The question is which pressure brings the lattice parameter b of SnTeO4 (Cmmm) to 6.930 Å, within 0.009 Å. It is answered by SevenNet-0 calculations carried out with SevenNet 0.13.0. Runs are available at 0, 5, 10 and 15 GPa and at no intermediate or further settings.

Starting at 0 GPa, the calculated value is 7.007 Å. The result so far is too high. Since pressure usually shortens the lattice parameters, the next run used 5 GPa, which gave 6.932 Å. This meets the target within the tolerance. The search stops here, with two runs made in total.